The density of NiGe (Pnma) should come to 8.345 g/cm³, within 0.010 g/cm³. The question is which biaxial strain in the (100) plane achieves this. Runs with PBEsol in GPAW are used to find out. The search is limited to -2.4, -1.6, -0.8 and 0 %. Runs cannot be made at any other setting.

A first calculation at −2.4 % gives 8.476 g/cm³.

The value so far is too high. It is known that stretching a crystal usually lowers its density. The next setting is therefore −1.6 %. It gives 8.426 g/cm³.

The last two runs suggest, on a straight line, a setting of about −0.30 %. The nearest available one is 0 %. At 0 %, the value is 8.308 g/cm³.

The last two runs define a straight line. It meets the target near −0.50 %. The run is made at −0.8 %, the nearest setting, and gives 8.374 g/cm³.

No available setting reaches 8.345 g/cm³ within the tolerance. The target lies between the results of −0.8 % and 0 %, which are neighbours. Of these, −0.8 % is closer, at 8.374 g/cm³. The line joining the two results meets the target at about −0.45 %.